Task: among 12 gallium vacancies, find one whose defect formation energy is 1.27 eV, within 0.10 eV. The defect formation energy comes from PET-MAD-S 1.6+D3(BJ) calculations in UPET, done one at a time. The outward shift of the neighbours of each candidate is known from earlier calculations:

| candidate | crystal structure | defect | mean outward shift of neighbours (Å) |
|---|---|---|---|
| GaAlSb2 | R3m | Ga vacancy, cell of 27 atoms | −0.30 |
| GaSb | zinc blende | Ga vacancy, cell of 31 atoms | −0.32 |
| Ga2In2Se3S | P3m1 | Ga vacancy (site 2 of 2), cell of 31 atoms | −0.59 |
| Sc3AlGa2N6 | C2/m | Ga vacancy, cell of 35 atoms | 0.12 |
| GaInTeSe | – | Ga vacancy, sheet, cell of 35 atoms | −0.56 |
| GaCuSe2 | I-42d | Ga vacancy, cell of 31 atoms | −0.16 |
| Al2Ga2As3P | P-4m2 | Ga vacancy, +0.5% biaxial strain in the (001) plane, cell of 31 atoms | −0.16 |
| Ga4SeS3 | P3m1 | Ga vacancy (site 1 of 4), cell of 31 atoms | −0.63 |
| Ga7Sb4As3 | Cm | Ga vacancy (site 4 of 7), cell of 27 atoms | −0.29 |
| Ga2TeSe | P3m1 | Ga vacancy (site 4 of 8), cell of 47 atoms | −0.33 |
| GaIn3Se4 | P3m1 | Ga vacancy, cell of 31 atoms | −0.56 |
| GaS | R-3m | Ga vacancy, +2.4% biaxial strain in the (0001) plane, cell of 63 atoms | −0.60 |

Among gallium vacancies, a larger outward shift of the neighbours mostly goes with a higher defect formation energy, according to earlier results. The search uses this as a guide.

The search starts with the Ga vacancy in GaSb, which gives 2.26 eV.

The value lies above the target, so the next candidate needs a smaller outward shift of the neighbours. The Ga vacancy in GaInTeSe, with −0.56 Å, gives 1.33 eV.

This crystal meets the target, which ends the search after two runs.